We want a crystal among 9 crystals that contain lead whose formation energy is -2.37 eV/atom to within 0.07 eV/atom. Each candidate is calculated separately with PBE in CP2K.

Earlier calculations give the volume per atom of each candidate:

| candidate | structure | volume per atom (Å³) |
|---|---|---|
| Sr2TiPbO6 | I4/m | 13.761 |
| CdPb3Te2S2 | P4/mmm | 30.081 |
| SnPbBiP | R3m | 35.286 |
| Ge3Pb | C2/m | 28.664 |
| ScTaGe3Pb | C2 | 19.560 |
| Li2ZnAg4Pb | R-3m | 18.060 |
| Ge2SnPb | R3m | 31.892 |
| Mg3WPb3Sb2O14 | P321 | 16.160 |
| CaZrSi2Pb2 | Imm2 | 26.099 |

Earlier calculations on crystals that contain lead show volumes per atom and formation energies rising mostly together: a larger volume per atom tends to come with a higher formation energy. The search relies on this. The first candidate is CdPb3Te2S2, with a formation energy of -0.37 eV/atom. The value is too high. Moving to a smaller volume per atom, we take Sr2TiPbO6, whose volume per atom is 13.761 Å³, and obtain -2.39 eV/atom. This crystal is the match, and the search concludes.